Finding the pressure that gives NaAuC2N2 (R-3) the wanted change in volume per atom

The task here is to find the pressure at which NaAuC2N2 (R-3) has a change in volume per atom of -10.05 %, allowing 0.70 % either way. The calculations use SevenNet-l3i5 in SevenNet. I can only run the calculation at the following settings: 2.5, 5, 7.5 and 10 GPa.

My first run is at 5 GPa. The result is -16.32 %. Since the result lies below the target and one run says nothing about the direction, I add a run at 7.5 GPa, which gives -20.63 %. From the last two runs, a straight line suggests about 1.4 GPa. I take 2.5 GPa, the nearest available setting, which gives -10.30 %. That is close enough to the target of -10.05 %, and I stop after three runs.